Calculations with PET-OMat-S in UPET 0.3.1, carried out for one candidate at a time, are used to find which of 13 crystals of space group P-6m2 has an elastic constant C11 of 648.3 GPa within 20.0 GPa.

From earlier calculations, the candidates have the following values of volume per atom.

```
candidate,volume per atom (Å³)
YNbSN2,15.2
SrLiAs,24.5
TiTa2CN2,10.8
RuMo3Si4,14.5
ZnPd4Pb,16.8
Sr3BiP,43.4
Zr7V,22.4
AgPd2Sn,20.0
TaV2N3,9.4
InPd4,16.7
TiAl2Ag,16.6
TaMo5N6,10.3
Ru4SiGe,13.8
```

Earlier calculations on crystals of space group P-6m2 indicate that volume per atom and elastic constant C11 mostly move in opposite directions: a larger volume per atom usually accompanies a lower elastic constant C11. The candidates are chosen accordingly.

The search begins with InPd4, whose elastic constant C11 comes out as 144.4 GPa.

The value lies below the target. The search therefore moves to TaV2N3, with a smaller volume per atom of 9.4 Å³, and obtains 648.3 GPa.

This crystal thus meets the target of 648.3 GPa within the tolerance and ends the search after two runs.